Formation energy of Al2B3P5 (Cm) as a function of share of P replaced by As

This search looks for the share of P replaced by As at which the formation energy of Al2B3P5 (Cm) comes to -0.087 eV/atom, to within 0.009 eV/atom. PBEsol calculations, run in GPAW 26.7.0. Runs are possible only at 0, 40, 60, 80 and 100 %.

At 100 % the result is -0.019 eV/atom. Starting at an end of the range gave a value that was too high. That leaves settings on one side only. The next run uses 80 % and gives -0.060 eV/atom. Straight-line estimate: 67 %. Next run at 60 %, the nearest available, returns -0.104 eV/atom. No setting meets the target. 60 % and 80 % are neighbours, and -0.087 eV/atom lies between their results, but neither result is within tolerance. The closest is 60 % at -0.104 eV/atom. A straight line between the two results reaches -0.087 eV/atom at about 68 %.

All runs described above are listed below in the order they were made.

| share replaced (%) | formation energy (eV/atom) |
|---|---|
| 100 | -0.019 |
| 80 | -0.060 |
| 60 | -0.104 |